Selecting from crystals that contain silicon by Young's modulus

This section identifies which of 10 crystals that contain silicon has a Young's modulus of 384.0 GPa, within 8.0 GPa. We calculated candidates one by one with PBEsol in CP2K 2026.2. The candidates and their volume per atom, taken from earlier calculations, are given below.

```
candidate          volume per atom (Å³)
Si4Ge3C (P-43m)                  18.411
SiPb3 (P3m1)                     36.825
TiNiSi2 (P4/mmm)                 12.546
SrPtSi3 (I4mm)                   18.287
SiGeO4 (Cmmm)                     8.830
TiSiS4 (I4_1/amd)                18.868
Ti2TaVSi4 (Pmmm)                 14.181
Si4GeC3 (P-43m)                  12.764
SiSn3 (Fmm2)                     34.134
SnSiO4 (F-43m)                   22.742
```

The choice of candidates followed a trend from earlier results for crystals that contain silicon. In these, the Young's modulus mostly falls as the volume per atom rises.

The first calculation, for SiSn3, gives 51.4 GPa.

The value is too low. The next candidate, SiGeO4, has a smaller volume per atom of 8.830 Å³ and gives 379.0 GPa.

It is therefore the crystal we were looking for. The search took two runs.